Among 14 crystals that contain tin, we look for a volume per atom of 25.54 Å³. A deviation of up to 0.50 Å³ is accepted. Candidates are calculated one by one with PBE, using the unnamed code.

The mean atomic mass is already known for each candidate. The table lists it.

| candidate | mean atomic mass (u) |
|---|---|
| Sn2SeS3 (I4/mmm) | 68.76 |
| SnSe2 (P4/mmm) | 92.22 |
| IrSn3 (Cu3Au type) | 137.09 |
| Sn2As (Cmcm) | 104.11 |
| HfSn3Se8 (C2/m) | 97.20 |
| GeSn5Se6 (P4/mmm) | 95.00 |
| SnO3 (Pmmm) | 41.68 |
| SnH (P4/nmm) | 59.86 |
| Pt2SnSe3 (P6mm) | 124.30 |
| HfSnO4 (P-4m2) | 60.20 |
| Hf3SnS8 (R-3m) | 75.89 |
| Sn3O2 (R-3c) | 77.63 |
| Sn2H (P6/mmm) | 79.48 |
| Sn4AsSe (P4mm) | 104.79 |

We use a trend from earlier results. In crystals that contain tin, the volume per atom is mostly larger when the mean atomic mass is higher.

The search begins with Sn2H, which gives 21.92 Å³. This is too low. So the next crystal should have a higher mean atomic mass. We take HfSn3Se8, with mean atomic mass 97.20 u. It gives 30.52 Å³. A straight line through the last two results reaches the target at a mean atomic mass near 86.94 u. The closest candidate still left is SnSe2 (92.22 u), which gives 25.55 Å³. The target of 25.54 Å³ is met by SnSe2, with 25.55 Å³.